The search covers 8 crystals that contain tantalum, looking for a density of states near the Fermi level of 0.79 states/eV per atom within 0.01 states/eV per atom, and each candidate is calculated individually with PBE in GPAW 26.7.0.

The candidates and their mean nearest-neighbour distances, as obtained in earlier calculations, are as follows:

```
candidate          mean nearest-neighbour distance (Å)
TaSi (rock salt)                                2.5780
TaMnP2 (P-3m1)                                  2.3997
TaRe2Mo (P2/m)                                  2.7168
Hf2TaNiSi4 (Pm)                                 2.4760
TaC (P-62m)                                     2.1710
TaNbC2 (R-3m)                                   2.2344
TiTaSi2 (P2_1/m)                                2.4999
Ta3Mn3Sn2 (P-6m2)                               2.7258
```

In earlier results for crystals that contain tantalum, those with a larger mean nearest-neighbour distance have mostly had a higher density of states near the Fermi level as well, and this guides the choice here.

The first candidate is TiTaSi2, and its density of states near the Fermi level comes out at 0.53 states/eV per atom. The value falls short, so the next choice is Ta3Mn3Sn2, whose mean nearest-neighbour distance of 2.7258 Å is larger. Its result is 0.84 states/eV per atom. A linear estimate from the last two results points to a mean nearest-neighbour distance of roughly 2.6894 Å. The nearest remaining crystal is TaRe2Mo (2.7168 Å), and its result is 0.79 states/eV per atom. Since this meets the target value 0.79 states/eV per atom, the search is finished.